Goal: a shear modulus of 76 GPa, within 7 GPa. Candidates: 11 crystals that contain niobium. Method: PET-OMAD-S in UPET, one candidate per run. Each candidate's volume per atom has been calculated before. The values are listed below.

| candidate | structure | volume per atom (Å³) |
|---|---|---|
| HfNb2 | P-3m1 | 18.66 |
| Ti2NbAl12Mo | Pmmm | 15.34 |
| TaNb5CN5 | P3m1 | 10.64 |
| TaNbRh6 | P4/mmm | 14.20 |
| HfNbAlN3 | P-3m1 | 10.15 |
| ScNbO4 | P2/c | 11.51 |
| TaNbV4N6 | Amm2 | 9.07 |
| HfNb2MoAs4 | Pmm2 | 17.24 |
| NbN | I4_1md | 10.68 |
| TaNbW2 | C2/c | 16.52 |
| Nb2Ge2SnC | I-4m2 | 19.91 |

Earlier results for crystals that contain niobium give a useful rule. A larger volume per atom mostly comes with a lower shear modulus. So the volume per atom guides the choice.

The first candidate is HfNb2. Its shear modulus comes out at 19 GPa. Below the target. Next candidate: TaNbRh6, with a smaller volume per atom of 14.20 Å³. Result: 149 GPa. From a straight line through the two most recent points, a volume per atom of about 16.70 Å³ is expected to meet the target. Among those left, TaNbW2 (16.52 Å³) is nearest, and its result is 67 GPa. A straight line through the last two results reaches the target at a volume per atom near 16.27 Å³. The closest candidate still left is Ti2NbAl12Mo (15.34 Å³), which gives 81 GPa. This is the crystal we wanted. It took four runs.